At which pressure does the lattice parameter a of Fe7NiB4 (Amm2) reach 4.2255 Å, within 0.0030 Å? We answer this with PBE calculations in the unnamed code. The available runs cover 0, 2.5, 5 and 10 GPa and no other settings.

Starting at 5 GPa, the calculation gives 4.1913 Å.
Because pressure usually shortens the lattice parameters, a result that is too low points to 2.5 GPa as the next setting. That run gives 4.2093 Å.
The last two runs, joined by a straight line, point to roughly 0.2 GPa. At 0 GPa, the nearest available setting, the result is 4.2272 Å.
The result matches the target of 4.2255 Å within the tolerance, and the search stops after three runs.